Sought is the one among 8 crystals of space group Imm2 whose band gap equals 1.7 eV within 0.1 eV. Each candidate is calculated in turn with HSE06@PBE using GPAW 26.7.0. The crystal structures were relaxed with r2SCAN before these calculations. For each candidate, the table gives the known mean atomic mass.

| candidate | mean atomic mass (u) |
|---|---|
| AlGa4Sb5 | 91 |
| As3N5 | 37 |
| Mg2CdWO6 | 44 |
| AlGa4As5 | 68 |
| AlGa2As3 | 65 |
| Na2Bi2SO3 | 68 |
| MgZn4S5 | 45 |
| AlGa4P5 | 46 |

Among crystals of space group Imm2, a higher mean atomic mass has mostly gone with a smaller band gap in earlier results, and the search uses this as a guide.

A first calculation, for AlGa4P5, yields a band gap of 2.3 eV. With the value above the target, AlGa4As5 is tried next for its higher mean atomic mass of 68 u. The result is 1.5 eV. Next is AlGa2As3, with a mean atomic mass of 65 u, closest among the remaining candidates to the estimate of 62 u from a straight line through the last two results. It gives 1.7 eV. That is close enough to 1.7 eV, so the search stops after three runs.